Choice of the strain along [001] under uniaxial stress for a wanted mean nearest-neighbour distance in Li2Te (antifluorite)

The task is set for Li2Te (antifluorite). At which strain along [001] under uniaxial stress does its mean nearest-neighbour distance come to 2.7676 Å, within 0.0008 Å? Calculations with revPBE+D3 in SIESTA are used to answer this. Available settings: -4.5, -3, -1.5 and 0 %. No other settings can be run.

The starting point is 0 %. There, 2.7793 Å is found. -3 % is chosen next. The reason is that the current value is too high and stretching a crystal usually moves its atoms apart. The run at -3 % gives 2.7671 Å. The result is close enough to 2.7676 Å, and the search is complete.